Finding a crystal with a given volume per atom among crystals with the cubic perovskite structure

The task is to find, among 8 crystals with the cubic perovskite structure, one whose volume per atom equals 17.45 Å³ within 0.90 Å³. Calculations with r2SCAN+rVV10 in the unnamed code are done one candidate at a time.

Each candidate is listed with its mean atomic mass, which is known beforehand.

```
candidate  mean atomic mass (u)
CaAgI3                   105.73
BaTiO3                    46.64
NaHgBr3                   92.66
MgSiS3                    29.71
RbCdI3                   115.72
CaCuI3                    96.86
LaAlS3                    52.41
NaHgI3                   120.86
```

Earlier results suggest a rule that holds for crystals with the cubic perovskite structure. Where the mean atomic mass is higher, the volume per atom is mostly larger as well. We follow this rule in choosing candidates.

The first candidate is NaHgBr3. Its volume per atom comes out as 33.17 Å³.

The result lies above the target. We therefore turn to a crystal with a lower mean atomic mass: BaTiO3, at 46.64 u. Its value is 12.64 Å³.

A straight line through the last two results puts the target at a mean atomic mass of about 57.42 u. Of the remaining candidates, LaAlS3 comes nearest, at 52.41 u. It gives 20.09 Å³.

The search ends here without a match. The results so far, together with the rule that guided the search, place the wanted crystal at a mean atomic mass between 46.64 u and 52.41 u. None of the untried candidates lies in that range. The closest result was that of LaAlS3, at 20.09 Å³.